# Screening crystals of three elements by Young's modulus

Here we go through 11 crystals of three elements, calculating the Young's modulus of one at a time with SevenNet-0 in SevenNet, until one reaches 54.5 GPa within 8.0 GPa.

The volume per atom of each candidate is known from previous calculations and is given in the table.

\begin{tabular}{lr}
\hline
candidate & volume per atom (Å³) \\
\hline
GaFeCo2 (Cmmm) & 11.79 \\
TiTaO4 (I-4m2) & 12.62 \\
Ti4WN5 (Immm) & 9.71 \\
CuAuSn2 (Imm2) & 21.57 \\
SrMgO4 (P2\_1/c) & 12.37 \\
Mn2FeCo (P4/mmm) & 11.24 \\
YSc2N3 (C2/m) & 12.66 \\
ThZr2O6 (C2/m) & 15.07 \\
Zr3HfS8 (Amm2) & 20.70 \\
VMo2N3 (P-6m2) & 9.70 \\
TiV3O8 (P2/m) & 10.41 \\
\hline
\end{tabular}

For crystals of three elements, earlier results suggest that as the volume per atom rises, the Young's modulus tends to fall. That helps in choosing which candidate to try. The first candidate is TiV3O8, and its Young's modulus comes out as 178.6 GPa. The result is above the target. Next is ThZr2O6, with a larger volume per atom of 15.07 Å³, which gives 134.7 GPa. Too high, so we pick a larger volume per atom. For Zr3HfS8, with 20.70 Å³, we get 55.0 GPa. So this is the crystal that matches the target of 54.5 GPa, and the search ends.